Tuning the mean nearest-neighbour distance of WMo (P2_1/m) through the thickness of a film with (001) faces

The aim of this part of the work was to locate the thickness of a film with (001) faces for which the mean nearest-neighbour distance of WMo (P2_1/m) equals 2.7023 Å within a tolerance of 0.0050 Å. The calculations were carried out with MACE-MPA-0 in MACE 0.3.16. Since runs are possible only at 5.2, 10.4, 15.6 and 20.7 Å, the answer is restricted to these values.

At 10.4 Å, the initial run gives 2.6658 Å.

As this falls short of the target and the direction of the dependence was not yet known, we made a second run at 20.7 Å and obtained 2.7024 Å. This is close enough to the target of 2.7023 Å to fall within the tolerance, which ended the search.